Tuning the volume per atom of BaTiS3 (P6_3/mmc) by strain along [1-100] under uniaxial stress

The aim is to find the strain along [1-100] under uniaxial stress at which the volume per atom of BaTiS3 (P6_3/mmc) reaches 22.32 Å³, within 0.01 Å³. Calculations with SevenNet-0+D3(BJ) in SevenNet are used to answer this. Runs can be carried out at -1, -0.5, 0, +0.5 and +1 %, and at no other settings.

The first run, at 0 %, gives 22.30 Å³. It is known that stretching a crystal usually gives it more volume. With the current value too low, the search therefore continues at +1 %, where the result is 22.41 Å³. With the target enclosed by the values at 0 % and +1 %, a run at the intermediate setting +0.5 % follows. The result is 22.35 Å³. The target 22.32 Å³ falls between the results for 0 % and +0.5 %, which are adjacent settings. Both miss the tolerance. Closest: 0 %, at 22.30 Å³. A straight line between the two results crosses the target near +0.20 %.